The density of crystals that contain sulfur: looking for a match

Using PBE in CP2K 2026.2, we calculate the density of 12 crystals that contain sulfur, one at a time, until we find one at 6.037 g/cm³ within 0.100 g/cm³. The table below lists the mean atomic mass of each candidate, which is already known.

| candidate | mean atomic mass (u) |
|---|---|
| Sc2GeSeS3 (Imm2) | 48.2 |
| Hf3TiS8 (I-42m) | 70.0 |
| Ga4In4TeSe6S (Amm2) | 85.7 |
| GeAs2Te2S2 (Imm2) | 77.4 |
| MgHg4S5 (I-4m2) | 98.7 |
| GaCuS2 (P4/mmm) | 49.3 |
| YS (rock salt) | 60.5 |
| Cd2Hg2TeSe2S (Cmm2) | 118.0 |
| YPbPS (P4/mmm) | 89.8 |
| ZnSn2S3 (P-3m1) | 66.5 |
| Ca2Ir2SO5 (Cm) | 57.7 |
| HfPt2TeSe3S2 (Cm) | 110.8 |

Earlier results show that, for crystals that contain sulfur, the density is mostly higher where the mean atomic mass is higher. This is the rule we use to pick candidates.

Our first calculation is for HfPt2TeSe3S2, with a result of 7.256 g/cm³.

Too high. The next candidate should have a lower mean atomic mass, so we pick Ga4In4TeSe6S, with 85.7 u, and get 5.196 g/cm³.

Drawing a straight line through the last two results, we expect the target near a mean atomic mass of 95.9 u. The closest remaining candidate is MgHg4S5, at 98.7 u, which gives 6.204 g/cm³.

From a straight line through the previous two results, the target should sit at a mean atomic mass near 96.5 u. The best match left is YPbPS, whose mean atomic mass is 89.8 u, and it gives 6.053 g/cm³.

This is the crystal that meets the target, found after four runs.